Here the aim was an electron affinity of 2.820 eV, within 0.100 eV, among 10 films with (11-20) faces that contain oxygen. Each candidate was calculated in turn at the HSEsol level in VASP. Each structure had been relaxed with PBE before the present calculations.

As a starting point, the following table gives the band gap of each candidate from earlier calculations.

```
candidate	crystal structure	film	band gap (eV)
LaYCu2O4(11-20)	–	8 Å, Y at the surface	3.782
MgAlGaO4(11-20)	R3m	6.3 Å	4.048
Mg3SeO2(11-20)	P-3m1	9.9 Å	0.618
LaInCu2O4(11-20)	–	8 Å, In at the surface	2.707
AlInCu2O4(11-20)	P-3m1	7.8 Å	1.504
YAlO3(11-20)	R-3c	10.6 Å	5.498
LaCuO2(11-20)	–	8 Å, La at the surface	3.562
YScO3(11-20)	P3m1	7.1 Å	4.194
InCuO2(11-20)	P6_3/mmc	8.4 Å	1.427
MgZnO2(11-20)	R3m	6.5 Å	3.563
```

Guided by earlier results for films with (11-20) faces that contain oxygen, candidates were chosen on the basis that a larger band gap mostly goes with a smaller electron affinity among them.

The first candidate, LaCuO2(11-20), gives an electron affinity of 1.362 eV. With the value below the target, we turned to AlInCu2O4(11-20), whose band gap is smaller at 1.504 eV, giving 4.025 eV. Assuming a linear relation between the last two points, the target corresponds to a band gap of roughly 2.435 eV. Among the candidates left, LaInCu2O4(11-20) is closest at 2.707 eV, and it yields 3.440 eV. With the results in hand and the search rule applied, the wanted crystal is expected to have a band gap between 2.707 eV and 3.562 eV. Among the candidates not yet tried, none lies in that range, and the search therefore ends here. The closest value was found for LaInCu2O4(11-20), namely 3.440 eV.